At which biaxial strain in the (001) plane does the strain normal to the plane of Ta3VC4 (P2_1/m) reach 0.672 %, within 0.100 %? I answer this with PBEsol calculations in VASP. Only the following settings can be used for a run: -2, -1, +1 and +2 %.

At +2 %, the first calculation yields -1.360 %. At this point the result was too low. It is known that a crystal that is stretched in a plane usually gets thinner across it, so the next run used -1 % and gave 0.705 %. This result is close enough to the target of 0.672 %, and I end the search after two runs.